Matching a required ionisation energy within films with (100) faces

Which of 13 films with (100) faces has an ionisation energy of 3.465 eV, within 0.100 eV? We calculate the ionisation energy one candidate at a time with PBEsol in the unnamed code.

Earlier calculations give the mean nearest-neighbour distance of each candidate:

| candidate | crystal structure | film | mean nearest-neighbour distance (Å) |
|---|---|---|---|
| SiGeN2O(100) | P2_1 | 14.4 Å | 1.688 |
| Ag3PSe4(100) | Pmn2_1 | 3.9 Å | 2.343 |
| Y2O3(100) | C2/m | 4.5 Å | 2.178 |
| Ag2GeTeS2(100) | Imm2 | 6.2 Å | 2.346 |
| La5As4P(100) | Immm | 4.3 Å | 2.811 |
| Sr2ZnCu2S2O2(100) | I4/mmm | 7.9 Å | 2.221 |
| Zn5TeSe2S2(100) | Imm2 | 8.0 Å | 2.356 |
| SrHfO3(100) | Pnma | 8.7 Å | 2.099 |
| PbClF(100) | P4/nmm | 10.2 Å | 2.589 |
| ZrTiO4(100) | – | 10 Å, O at the surface | 1.926 |
| WO3(100) | P4/ncc | 5.2 Å | 1.760 |
| Cd6TeS5(100) | C2 | 12.6 Å | 2.508 |
| LaScO3(100) | Pnma | 11.5 Å | 2.111 |

Prior data on films with (100) faces link a larger mean nearest-neighbour distance with a lower ionisation energy in most cases. This relation directs the search. First, Y2O3(100) is calculated, yielding 5.086 eV. The value is too high. Next comes PbClF(100), with a larger mean nearest-neighbour distance of 2.589 Å, giving 6.376 eV. The rule of thumb fails for PbClF(100), whose result moved away from the target. The mean nearest-neighbour distance alone does not decide the outcome. Since the value lies above the target, we choose La5As4P(100), a crystal with a larger mean nearest-neighbour distance (2.811 Å). It returns 3.523 eV. This is the crystal sought, and the search ends after three runs.